## Choice of strain along [0001] under uniaxial stress for a target volume per atom of SrBi2O6 (P-31m)

We search for the strain along [0001] under uniaxial stress that brings the volume per atom of SrBi2O6 (P-31m) to 15.812 Å³, within 0.030 Å³, using PBEsol calculations in VASP. Calculations are available only at -3, -1.5, 0, +1.5 and +3 %.

We start at 0 % and obtain 16.018 Å³.

As the value is too high and stretching a crystal usually gives it more volume, the next run uses -3 %. The result is 15.718 Å³.

A straight line through the two latest results meets the target near -2.1 %, so -1.5 % is run next. It gives 15.867 Å³.

The target of 15.812 Å³ lies between the results for -3 % and -1.5 %, which are neighbouring settings, yet neither result is within tolerance. The search ends without a match. The nearest result, 15.867 Å³, comes from -1.5 %. Linear interpolation places the target at about -2.1 %.

The table lists every run above in the order carried out.

| strain (%) | volume per atom (Å³) |
|---|---|
| 0 | 16.018 |
| -3 | 15.718 |
| -1.5 | 15.867 |